**Locating a target density among crystals of space group R-3**

Calculations with PBEsol in the unnamed plane-wave code, made for one candidate at a time, are to find which of 10 crystals of space group R-3 has a density of 7.375 g/cm³, within 0.100 g/cm³. The mean atomic mass of each candidate is already known and is listed below.

\begin{tabular}{lr}
\hline
candidate & mean atomic mass (u) \\
\hline
MgTiF6 & 23.27 \\
LiBiO3 & 52.78 \\
La2HfPbO6 & 75.95 \\
ZrNiO3 & 39.58 \\
Al3GaO6 & 24.67 \\
GaInS3 & 56.14 \\
ZnGeO3 & 37.20 \\
La2MgHfO6 & 57.66 \\
NaNbO3 & 32.78 \\
AlGa8Ni6 & 62.46 \\
\hline
\end{tabular}

Earlier results for crystals of space group R-3 show that those with a higher mean atomic mass mostly have a higher density. This relation guides the choice among the candidates.

LiBiO3 is taken first, with a result of 7.038 g/cm³.

The value falls short of the target, so the search moves to a higher mean atomic mass, taking GaInS3 (56.14 u). Its result is 4.685 g/cm³.

Against the rule of thumb, GaInS3 moved the value away from the target. The mean atomic mass alone does not decide the result, and the search continues. Since the value is too low, La2HfPbO6 is chosen next for its higher mean atomic mass of 75.95 u. It yields 7.892 g/cm³.

The result is too high. The next candidate therefore has a lower mean atomic mass: AlGa8Ni6, at 62.46 u, which gives 7.694 g/cm³.

Too high a result calls for a lower mean atomic mass. The choice falls on La2MgHfO6, whose mean atomic mass is 57.66 u, and it gives 7.430 g/cm³.

The value matches 7.375 g/cm³ within the tolerance, so this is the crystal sought.